Objective: find the biaxial strain in the (001) plane at which the band gap of SiGe5N8 (Pm) reaches 4.269 eV, within 0.030 eV. Method: HSE06@PBE calculations in GPAW. The geometries used here come from an earlier relaxation with r2SCAN. Runs are available only at the following settings: -3, -1.5, 0, +1.5 and +3 %.

Starting at +3 %, the calculation gives 3.482 eV. The first run used an end setting of the range and the result was too low. Only settings on one side remain. The next run uses 0 %, which gives 4.042 eV. A straight line through the last two runs reaches the target at about -1.2 %. The nearest available setting is -1.5 %, which gives 4.183 eV. By a linear estimate, the target lies at about -2.4 %. Running at the nearest available setting, -3 %, gives 4.257 eV. This satisfies the tolerance, so no further runs are needed. Total: four runs.